Which of 13 crystals of the CdI2 type has a formation energy of −0.53 eV/atom, within 0.03 eV/atom? To find out, the formation energy is calculated with PBEsol in Quantum ESPRESSO for one candidate at a time.

The table below lists the mean nearest-neighbour distance of each candidate, as known from earlier calculations.

```
candidate  mean nearest-neighbour distance (Å)
Ta2C                                     2.178
Co2Ru                                    2.472
Ta2Nb                                    2.895
NiIr2                                    2.565
CuPt2                                    2.614
Nb2C                                     2.179
CoIr2                                    2.562
MgAl2                                    2.870
TaMo2                                    2.733
Ga2Pb                                    2.826
V2C                                      2.004
Al2Pb                                    2.925
Al2Tl                                    2.927
```

Earlier results for crystals of the CdI2 type show that those with a larger mean nearest-neighbour distance mostly have a higher formation energy. We use this to guide the choice among the candidates.

Our first calculation is for Ta2C, and the result is −0.66 eV/atom. To raise the value, the next candidate is Nb2C, with a larger mean nearest-neighbour distance, namely 2.179 Å. Its result is −0.55 eV/atom. The result agrees with the target within the tolerance, so the search ends with this crystal.